We looked among 9 single layers for one whose effective electron mass came to 0.349 mₑ, within 0.009 mₑ, calculating one candidate after another with PBE+D3(BJ) in CP2K 2026.2. Below are the candidates together with their band gap, as found in earlier calculations.

```
candidate    band gap (eV)
GeSn3S8                1.2
GaIn3Te2Se2            1.2
MgAl2S4                2.1
GaInTeSe               1.3
Sb2Te3                 0.8
In4TeSe2S              1.4
LaIO                   3.9
GeSn2Se6               0.4
LuBiS2O                0.9
```

For single layers, earlier results suggested that a larger band gap usually meant a larger effective electron mass, so the search followed that lead. The first candidate was GaInTeSe, with an effective electron mass of 0.189 mₑ. Too low, and the search moved to a larger band gap, choosing MgAl2S4 (2.1 eV), which gave 0.343 mₑ. This was the crystal in question, since its value lay within the tolerance of the target.